We searched among 8 crystals that contain lutetium for one with a formation energy of −3.0449 eV/atom, within 0.1000 eV/atom, calculating the formation energy of one candidate at a time with optB88-vdW in VASP.

The table below listed the candidates with their mean atomic mass, which was known before the search began.

| candidate | mean atomic mass (u) |
|---|---|
| Lu3TlC (Pm-3m) | 148 |
| LuYZrTa (Pmm2) | 134 |
| LuRu2Si2 (I4/mmm) | 87 |
| LuYF6 (P2/m) | 47 |
| Ba2LuSbO6 (Fm-3m) | 67 |
| LuTe (WC type) | 151 |
| LaLuF6 (P2/m) | 53 |
| LuTa2InO8 (P2) | 65 |

Earlier data on crystals that contain lutetium showed a higher mean atomic mass mostly paired with a higher formation energy. The next candidate was chosen with this in mind.

A first run was made for Lu3TlC, giving −0.5624 eV/atom. Since the last result was too high, a candidate with a lower mean atomic mass was taken. For LuRu2Si2 (87 u), −0.8001 eV/atom was obtained. The last value exceeded the target, so LuYF6, with its lower mean atomic mass of 47 u, was calculated next, giving −4.3417 eV/atom. Drawing a straight line through the last two results, we estimated that the target lay at a mean atomic mass of about 62 u. The closest remaining candidate was LuTa2InO8 (65 u), which gave −3.0901 eV/atom. The result was within the tolerance of the target, which identified this crystal as the one sought.